Selecting from crystals of four elements by band gap

The search covers 12 crystals of four elements, and ends when a candidate with a band gap of 0.450 eV, within 0.100 eV, is found. Each RPBE calculation is done in VASP. The formation energy of each candidate, known from earlier calculations, is listed below.

| candidate | structure | formation energy (eV/atom) |
|---|---|---|
| BaSrHf2O6 | Pmm2 | -3.19 |
| MgSiSbN | P3m1 | -0.27 |
| ScVSi2O8 | I-4m2 | -2.40 |
| Nb4Ru2CN | P-3m1 | -0.36 |
| CsPbIF2 | Pmmm | -2.00 |
| YVSi2O8 | I-4m2 | -2.40 |
| WMo2TeO12 | P4 | -1.53 |
| GaInSbP | P3m1 | -0.08 |
| HfTiSn2O6 | P4/mmm | -2.14 |
| ScFe2BiO6 | R3 | -1.64 |
| ZrHfGe2O8 | I-4m2 | -2.36 |
| Ni2Pt2RuSi4 | P3m1 | -0.25 |

Among crystals of four elements, a higher formation energy has mostly gone with a smaller band gap in earlier results. The search uses this to pick the next candidate. The first candidate is GaInSbP, with a band gap of 0.000 eV. The result falls short of the target, so a crystal with a lower formation energy is needed. Nb4Ru2CN, with -0.36 eV/atom, gives 0.000 eV. This is too low, so a crystal with a lower formation energy is tried next: WMo2TeO12, whose formation energy is -1.53 eV/atom. It gives 0.463 eV. With this result the crystal sought has been found, and the search ends.